**Finding a crystal with a chosen minimum direct gap among films that contain germanium**

Which of 16 films that contain germanium had a minimum direct gap of 1.877 eV, within 0.060 eV? To find out, we calculated the minimum direct gap of one candidate at a time, using PBE in VASP 6.6.1. The following table shows the mean nearest-neighbour distance for each candidate, taken from earlier calculations.

```
candidate	crystal structure	film	mean nearest-neighbour distance (Å)
Mg4SiGe(11-20)	R-3m	9.0 Å	2.715
MgGeO3(001)	C2/m	5.9 Å	1.906
GePb(110)	zinc blende	4.6 Å	2.773
ZrGeTe4(110)	Cmc2_1	3.8 Å	2.703
Ge2SnTe2Se(11-20)	P3m1	6.3 Å	2.677
GeSnO4(110)	I4_1md	7.0 Å	1.908
Si2GeSnC2(010)	Cm	7.0 Å	1.979
SiGeO4(010)	Cmmm	9.3 Å	1.814
GeO2(001)	–	11 Å, O at the surface	1.739
Ge2Sn2Te3Se(010)	Cm	4.3 Å	2.768
TiGeO4(100)	Cmmm	13.0 Å	1.865
ZnGeN2(100)	Pna2_1	8.3 Å	1.851
GePb3C2(11-20)	P3m1	4.0 Å	2.321
ZnGeP2(110)	I-42d	5.8 Å	2.316
Ge2SiN4(010)	P2_1/m	6.1 Å	1.735
HfGeN2O(010)	Cc	6.2 Å	1.827
```

Among films that contain germanium, a larger mean nearest-neighbour distance had mostly gone together with a smaller minimum direct gap in earlier results. This pattern helped us decide which candidate to try.

Our first calculation was for GeSnO4(110), which gave 1.679 eV. This was too low, so next we chose a crystal with a smaller mean nearest-neighbour distance: SiGeO4(010), whose mean nearest-neighbour distance is 1.814 Å. It gave 1.908 eV. That was close enough, and we had found the crystal we were after.